For Li2NbBiO6 (R3), the biaxial strain in the (10-10) plane giving an in-plane stress of -2.19 GPa (within 0.40 GPa) is determined by a series of MACE-MPA-0+D3(BJ) runs in MACE. No settings other than -2, -1, +1 and +2 % were considered in the runs.

At -2 %, the first run yields -4.51 GPa. The result is too low, and more stretching needs more tensile stress. The next setting is therefore -1 %, for which -2.22 GPa is obtained. This is within the tolerance, and the search is ended.